To find which of 11 crystals that contain bromine reaches a volume per atom of 28.813 Å³ within 0.500 Å³, the volume per atom is calculated for one candidate after another with r2SCAN+D3(BJ) in the unnamed plane-wave code. For all candidates, the mean atomic mass is known beforehand:

```
candidate,structure,mean atomic mass (u)
CdBr2,R-3m,90.7
LaScBr4Cl2,Pm,71.8
Bi4I3Br,Cm,162.1
Zn6P3BrCl2,P31m,53.0
Zn6As3BrCl2,P31m,64.0
SnH9C3Br,P2_1/m,17.4
AgBr,zinc blende,93.9
Ca2CuBr2O2,I4/mmm,47.9
BiSeBr,Pnma,122.6
RuC3Br2O3,C2/m,38.3
BeIBr,Ima2,71.9
```

Trend from earlier results, limited to crystals that contain bromine: higher mean atomic mass, mostly larger volume per atom. Candidates are picked accordingly.

Run 1 is Ca2CuBr2O2. Its volume per atom is 18.102 Å³.

Since the value is below the target, a candidate with a higher mean atomic mass follows: AgBr, at 93.9 u. Result: 29.785 Å³.

Joining the last two results by a straight line, the target corresponds to a mean atomic mass near 90.1 u. Next is CdBr2, at 90.7 u, giving 29.003 Å³.

It matches the target of 28.813 Å³. Search complete after three runs.